S (C2/m): reaching a target lattice parameter b by varying the pressure

This search concerns S (C2/m). We want its lattice parameter b to come to 6.353 Å, within 0.050 Å, by choosing the pressure. Each setting is calculated with rev-vdW-DF2 in VASP. Settings in between cannot be run. The allowed settings are 0, 2, 4 and 8 GPa.

The first run is at 0 GPa. It gives 7.440 Å.

Our value is too high. It is known that pressure usually shortens the lattice parameters. This points to 2 GPa as the next setting. With 2 GPa, the value is 7.122 Å.

A straight line through the last two runs reaches the target at about 6.8 GPa. The nearest available setting is 8 GPa. It gives 6.383 Å.

The tolerance is met. The search took three runs in total.

The following table summarizes each run from the steps above. Rows appear in the order of the calculations.

| pressure (GPa) | b (Å) |
|---|---|
| 0 | 7.440 |
| 2 | 7.122 |
| 8 | 6.383 |